The question addressed is which of 9 crystals that contain tellurium has a density of 6.603 g/cm³, within 0.060 g/cm³. The density is calculated one candidate at a time with PBE+D3(BJ) in Quantum ESPRESSO.

The following table gives the mean atomic mass, already known, for each candidate.

```
candidate  structure  mean atomic mass (u)
BiSbTe3       P2_1/m                142.71
Sb2Te3          R-3m                125.26
Cd4TeSeS2      I-42m                 90.04
CdTe3N          C2/m                101.84
BiTeCl        P6_3mc                124.01
Sb6Te5Se        P3m1                120.63
GaSbTe2Se        R3m                105.13
SnTe2         P6_3mc                124.64
MgTe       NiAs type                 75.95
```

Among crystals that contain tellurium, a higher mean atomic mass has mostly been found together with a higher density in earlier results. The choice of the next candidate is guided by this.

A first calculation was made for Cd4TeSeS2, giving 5.292 g/cm³. Since the result was too low, Sb2Te3 was chosen next for its higher mean atomic mass of 125.26 u. A value of 6.625 g/cm³ was obtained. The result matches the target, 6.603 g/cm³, and this crystal is accepted. The search is completed after two runs.